The aim is to find, among 10 oxygen-doped crystals, one with a maximum gap near the Fermi level of 1.5 eV, to within 0.1 eV. Candidates are calculated one after another with PBE, using the unnamed plane-wave code. The table below collects the change in volume per atom for every candidate, as found in earlier calculations.

```
candidate   crystal structure                     defect  change in volume (%)
AgHF2                    R-3m  O-doped, cell of 32 atoms                -2.128
MgZnSi2N4                P2_1  O-doped, cell of 32 atoms                 1.702
Y2Sc2InN5                C2/m  O-doped, cell of 30 atoms                -0.227
NaGe2N3                Cmc2_1  O-doped, cell of 36 atoms                 1.731
YSc3AlN5                  R3m  O-doped, cell of 30 atoms                -0.468
GaN               zinc blende  O-doped, cell of 32 atoms                 1.417
Sc5InN6                  P2/m  O-doped, cell of 24 atoms                -0.241
AlN                  wurtzite  O-doped, cell of 48 atoms                 0.865
Al2Ga3InN6                 Cm  O-doped, cell of 36 atoms                 0.948
TiPN3                    Amm2  O-doped, cell of 30 atoms                 0.361
```

In previous results for oxygen-doped crystals, the maximum gap near the Fermi level is mostly larger when the change in volume per atom is larger. That trend guides which candidate to try. For O-doped NaGe2N3, the first candidate, the result is 1.9 eV. Since the value lies above the target, we take O-doped Al2Ga3InN6, whose change in volume per atom is smaller at 0.948 %. Its result is 1.5 eV. After two runs, O-doped Al2Ga3InN6 meets the target of 1.5 eV with 1.5 eV.